Here, PBE calculations in SIESTA 5.4.2 locate the pressure that gives TiSnO3 (Amm2) a lattice parameter c of 5.8175 Å to within 0.0200 Å. Only the settings 0, 2.5, 5 and 10 GPa are available for this search.

The first run, at 0 GPa, gives 5.9414 Å.

The value so far is too high. Since pressure usually shortens the lattice parameters, the search moves to 5 GPa, which gives 5.7323 Å.

A straight line through the last two runs reaches the target at about 3.0 GPa. The nearest available setting is 2.5 GPa, and it gives 5.8188 Å.

With this result inside the tolerance, the search concludes after three runs.